# Matching a target mean nearest-neighbour distance in Ti4ZnPbN2 (P-6m2) by varying the biaxial strain in the (0001) plane

The mean nearest-neighbour distance of Ti4ZnPbN2 (P-6m2) is to be brought to 2.306 Å, within 0.001 Å. The required biaxial strain in the (0001) plane is found by runs with r2SCAN, done in the unnamed code. Calculations can be carried out at -0.8, 0, +0.8 and +1.6 %, and at no other settings.

A first run at 0 % gives 2.295 Å. +0.8 % is chosen next. The reason is that the current value is too low and stretching a crystal usually moves its atoms apart. The run at +0.8 % gives 2.300 Å. A straight line through the last two results points to about +1.76 %. The closest available setting, +1.6 %, gives 2.306 Å. This is within the tolerance, and the search ends.